The task is to locate the biaxial strain in the (001) plane for which the longitudinal speed of sound of Na2S (antifluorite) equals 5.393 km/s, with a tolerance of 0.010 km/s. All runs use PBEsol in Quantum ESPRESSO 7.5. Runs can be carried out at -2, -1, 0, +1 and +2 %, and at no other settings.

For the first run, at 0 %, the value obtained is 5.354 km/s. A second run at −1 % serves to find the direction, as the first value is too low. This run yields 5.428 km/s. The target 5.393 km/s falls between the results for −1 % and 0 %, which are adjacent settings. Both miss the tolerance. Closest: −1 %, at 5.428 km/s. A straight line between the two results crosses the target near −0.5 %.